## A target Young's modulus among crystals of space group Imm2

The question is which of 12 crystals of space group Imm2 reaches a Young's modulus of 56.21 GPa, to within 8.00 GPa. Each candidate is calculated separately with PET-MAD-S 1.6, using UPET.

The following table gives the mean nearest-neighbour distance of the candidates, taken from earlier calculations.

```json
[
  {"candidate": "Ta2NbWO8", "mean nearest-neighbour distance (Å)": 1.992},
  {"candidate": "In3As2P", "mean nearest-neighbour distance (Å)": 2.586},
  {"candidate": "Ga3As2P", "mean nearest-neighbour distance (Å)": 2.395},
  {"candidate": "Ta2NbN3", "mean nearest-neighbour distance (Å)": 2.212},
  {"candidate": "Al3As2P", "mean nearest-neighbour distance (Å)": 2.405},
  {"candidate": "AlGaInP3", "mean nearest-neighbour distance (Å)": 2.403},
  {"candidate": "Zn3Be2Te4Se", "mean nearest-neighbour distance (Å)": 2.505},
  {"candidate": "Ga3Sb2As", "mean nearest-neighbour distance (Å)": 2.530},
  {"candidate": "B5As3N2", "mean nearest-neighbour distance (Å)": 1.756},
  {"candidate": "Ba2Si3Ge", "mean nearest-neighbour distance (Å)": 2.683},
  {"candidate": "Si5Ge2Sn2C", "mean nearest-neighbour distance (Å)": 2.324},
  {"candidate": "AlW2Mo", "mean nearest-neighbour distance (Å)": 2.670}
]
```

To decide which candidate to try, we use what is known about crystals of space group Imm2. Earlier results show that those with a larger mean nearest-neighbour distance mostly have a lower Young's modulus.

The first candidate is B5As3N2. Its Young's modulus comes out as 235.63 GPa. To lower the result, we choose a larger mean nearest-neighbour distance. The candidate Ta2NbN3 (2.212 Å) gives 512.67 GPa. Against the expected tendency, Ta2NbN3 moved the result away from the target. The mean nearest-neighbour distance alone does not determine the outcome. The search goes on. To lower the result, we choose a larger mean nearest-neighbour distance. The candidate Ba2Si3Ge (2.683 Å) gives 60.14 GPa. The value is within the tolerance. This crystal is therefore the one sought, and the search ends after three runs.